## Setting biaxial strain in the (0001) plane to reach a given volume per atom in CsVBr3 (P6_3/mmc)

At which biaxial strain in the (0001) plane does CsVBr3 (P6_3/mmc) have a volume per atom of 30.87 Å³, within 0.20 Å³? To be answered by PBEsol calculations in GPAW. Runs are available only at -3, -1.5, 0, +1.5 and +3 %.

Initial setting −3 %, result 29.30 Å³. The result is too low, and stretching a crystal usually gives it more volume. That points to −1.5 %, which was run next and gives 30.05 Å³. A line through the last two results gives about +0.1 %. Nearest setting is 0 %, result 30.82 Å³. The result is close enough to 30.87 Å³. Search ends.